## Finding the biaxial strain in the (010) plane that sets the minimum direct gap of WSb2O6 (Aea2)

At which biaxial strain in the (010) plane does the minimum direct gap of WSb2O6 (Aea2) reach 1.46 eV, within 0.03 eV? Calculations with r2SCAN in VASP answer this. Before these calculations, the structures had been relaxed with PBEsol. Only the values -2, -1, 0, +1 and +2 % can be sampled in the calculations.

At +2 %, the first run gives 1.63 eV.

Run one used the outermost setting, and the value came out too high. The remaining settings are all on one side. The search moved to +1 %. This run gave 1.46 eV. The result is within the tolerance, so the search stops. In total we made two runs.